We look for the strain along [1-100] under uniaxial stress that brings the mean nearest-neighbour distance of HfTe2 (CdI2 type) to 2.8494 Å, with a tolerance of 0.0010 Å. Each run uses PBE+D3(BJ) in GPAW 26.7.0. You can run the calculation only at -4.5, -3, -1.5 and 0 %.

At 0 %, the first calculation yields 2.8689 Å. So far the result is too high. We know that stretching a crystal usually moves its atoms apart. This tells us which side to search, and the next run uses -3 %, which gives 2.8492 Å. The value is within the tolerance, and the search ends after two runs.